# Pressure as a means of setting the mean nearest-neighbour distance of Rb2S (antifluorite)

Using ABINIT at the AM05 level, we search for the pressure at which Rb2S (antifluorite) attains a mean nearest-neighbour distance of 3.3409 Å, to within 0.0200 Å. Runs are available exclusively at 0, 1.5, 3 and 6 GPa, and no intermediate settings were examined.

An initial run at 6 GPa yields 3.1263 Å. The present value is too low. Because pressure usually brings the atoms closer together, the appropriate next setting is 3 GPa, and this yields 3.2211 Å. The last two runs, joined by a straight line, indicate a setting of about −0.8 GPa. The nearest available choice is 0 GPa, returning 3.3776 Å. The results at 0 GPa and 3 GPa bracket the target. A run at 1.5 GPa, lying between the two, returns 3.2874 Å. The target of 3.3409 Å is bracketed by the neighbouring settings 0 GPa and 1.5 GPa, but both results lie outside the tolerance. The best available setting is 0 GPa, which gives 3.3776 Å, and a straight-line interpolation puts the target at approximately 0.6 GPa.